The target was a volume per atom of 16.385 Å³, within 0.030 Å³, for Pt3Sn (Cu3Au type), to be reached by choosing the pressure. The calculations were done with r2SCAN in GPAW. The calculations could be set up only at the following settings: 0, 2.5, 5 and 7.5 GPa.

At 7.5 GPa, the first result was 15.879 Å³. The last value was too low. The next setting, 5 GPa, was taken from the side indicated by the fact that pressure lowers the volume per atom, and the run gave 16.037 Å³. A linear estimate from the last two runs put the target at about −0.5 GPa, so the next run was at 0 GPa, the closest setting available. It gave 16.387 Å³. Since this lay within the tolerance, the search was complete.

The table below lists all runs described above, in the order in which they were made.

```
pressure (GPa)  volume per atom (Å³)
7.5                           15.879
5                             16.037
0                             16.387
```